Crystals of three elements with a chosen maximum lasting d-shell moment

Among 15 crystals of three elements, one is wanted with a maximum lasting d-shell moment of 2.93 μB, give or take 0.10 μB. The maximum lasting d-shell moment comes from PBEsol+DMFT calculations in w2dynamics 1.1.5 on the bands of Quantum ESPRESSO 7.5, run for one candidate at a time. The crystal structures were relaxed with r2SCAN before these calculations. The calculations assume a paramagnet at 600 K.

From earlier calculations, the candidates have the following values of maximum instantaneous d-shell moment.

| candidate | structure | max. instantaneous moment of a d shell (μB) |
|---|---|---|
| Zr6In2Ni | P-62m | 1.07 |
| CaNiGe | P4/nmm | 0.97 |
| TiRhAs | half-Heusler | 1.56 |
| AlGaRu2 | Heusler | 1.44 |
| MnAu2Sn | Heusler | 3.92 |
| Al3PtRu2 | Cmmm | 1.36 |
| NbInO4 | P2/c | 1.35 |
| MoBiF6 | R-3 | 2.97 |
| HfNiSi2 | Pmn2_1 | 0.97 |
| GaRu3Ge2 | P-6m2 | 1.53 |
| HfNiN2 | I4_1/amd | 1.83 |
| TiAl3N4 | Pm-3m | 1.45 |
| TaMo2N3 | R32 | 1.68 |
| TiVB2 | Amm2 | 1.80 |
| TaMoN2 | P-6m2 | 1.68 |

The choice here is guided by earlier results for crystals of three elements, where a larger maximum instantaneous d-shell moment has mostly come with a larger maximum lasting d-shell moment.

The first crystal calculated is TiAl3N4. Its maximum lasting d-shell moment is 0.18 μB.

The value falls short, so the search turns to MoBiF6, whose maximum instantaneous d-shell moment is larger at 2.97 μB. Its result is 2.88 μB.

This is the crystal that was being looked for, so the search ends here.